I wanted to find the biaxial strain in the (001) plane at which PdPtTe4 (C2/m) has a strain normal to the plane of -1.5 % (tolerance 0.2 %), so I ran VASP with PBEsol at several settings. Of all the settings, only -1.6, -0.8, +0.8 and +1.6 % are open to me for runs.

The first calculation was at -1.6 %. It came out at 1.7 %. The last result was too high, and since a crystal that is stretched in a plane usually gets thinner across it, -0.8 % was the sensible next setting. That run gave 0.8 %. Following a straight line through the last two results, I expected the target near +1.24 %. So I tried +1.6 %, the nearest setting, and got -1.6 %. This is close enough to -1.5 %, and the search ended with that run.